**Finding the pressure that gives CaClF (P4/nmm) the wanted electronic permittivity**

I am looking for the pressure at which the electronic permittivity of CaClF (P4/nmm) comes to 3.205 (within 0.009), using PBEsol in VASP. My runs are restricted to 0, 2.5, 5 and 10 GPa.

I started at 10 GPa, which gives 3.329. Since the first value, taken at one end of the available settings, was too high, the remaining candidates all lie on a single side. Next comes 5 GPa, and it gives 3.249.

Drawing a straight line through the last two results, I estimate the target at roughly 2.2 GPa. I ran the closest available setting, 2.5 GPa, and got 3.203. Since this is within the tolerance, no further runs were needed.